**Which strain along [010] under uniaxial stress gives Co4B3 (C2/c) the transverse strain we want?**

Calculations with PET-OMat-S, run in UPET 0.3.1, are used here to find the strain along [010] under uniaxial stress that brings the transverse strain of Co4B3 (C2/c) to 1.0 % within 0.1 %. The search is confined to -3, -1.5, +1.5 and +3 %, as these are the only settings at which runs can be made.

The first run, at +3 %, gives -0.9 %. The result so far is too low, and physics points the way: a crystal that is stretched in one direction usually shrinks across it. Moving accordingly to -1.5 % gives 0.5 %. Drawing a straight line through the last two results points to roughly -3.1 %. The closest setting on offer, -3 %, yields 1.0 %. Close enough: the search is complete.